Task: search 9 point defects in crystals that contain nitrogen for a defect formation energy of 3.4 eV within 0.2 eV, running PET-OMat-S in UPET 0.3.1 for one candidate at a time. From earlier calculations, the candidates have the following values of outward shift of the neighbours.

| candidate | crystal structure | defect | mean outward shift of neighbours (Å) |
|---|---|---|---|
| In2AsN | R3m | In vacancy (3-fold site), −2% biaxial strain in the (0001) plane, cell of 27 atoms | 0.41 |
| ScAlN2 | P4/mmm | Al vacancy, cell of 63 atoms | 0.23 |
| Sc3In2N5 | R-3m | N vacancy (next to 6 In), cell of 29 atoms | 0.00 |
| GaInN2 | P3m1 | N vacancy (next to 1 Ga and 3 In), +1.5% biaxial strain in the (0001) plane, cell of 31 atoms | -0.05 |
| Al4Ga2PN5 | P3m1 | P-on-Al antisite (site 4 of 4), cell of 36 atoms | 0.10 |
| B5AsP2N2 | Cm | As vacancy, cell of 39 atoms | -0.05 |
| VMoN2 | P6_3/mmc | V-on-Mo antisite, cell of 32 atoms | -0.03 |
| Ti5CN4 | C2/m | Ti vacancy (next to 6 N), cell of 29 atoms | 0.07 |
| AlGaIn2N4 | Pm | Al vacancy, cell of 31 atoms | 0.33 |

For point defects in crystals that contain nitrogen, earlier results show that those with a larger outward shift of the neighbours mostly have a higher defect formation energy, so the choice follows outward shift of the neighbours.

1. We start with the P-on-Al antisite in Al4Ga2PN5: 5.5 eV.
2. Since the value is too high, the V-on-Mo antisite in VMoN2 follows, its outward shift of the neighbours being smaller at -0.03 Å. It yields -1.2 eV.
3. The last two results, on a straight line, meet the target at an outward shift of the neighbours of about 0.06 Å. Nearest among those left: the Ti vacancy in Ti5CN4, 0.07 Å, giving 3.5 eV.

The search ends here: this crystal is the one sought, after three runs.